Task: among 10 crystals of space group Cm that contain phosphorus, find one with a bulk modulus of 54 GPa to within 6 GPa. Candidates are calculated one after another with SevenNet-l3i5 in SevenNet. The table below gives the formation energy of each candidate, taken from earlier calculations.

| candidate | formation energy (eV/atom) |
|---|---|
| Ga2In4As5P | -0.2665 |
| Al6Sb3As2P | -0.3121 |
| AlGa5P5N | -0.3835 |
| Al6PN5 | -1.1319 |
| Ga7SbAs2P4 | -0.3413 |
| TaNbP2 | -0.9725 |
| B6PN5 | -0.8392 |
| Al7SbAs2P4 | -0.5114 |
| Ga6PN5 | -0.3218 |
| AlGa4SbP4 | -0.3719 |

Earlier work on crystals of space group Cm that contain phosphorus suggests a rule of thumb: where the formation energy is higher, the bulk modulus is mostly lower. We follow it here.

1. First candidate: AlGa5P5N, with a bulk modulus of 82 GPa.
2. Too high, so we chose Ga2In4As5P, with a higher formation energy of -0.2665 eV/atom. It gives 53 GPa.

This is the crystal we were looking for, found after two runs.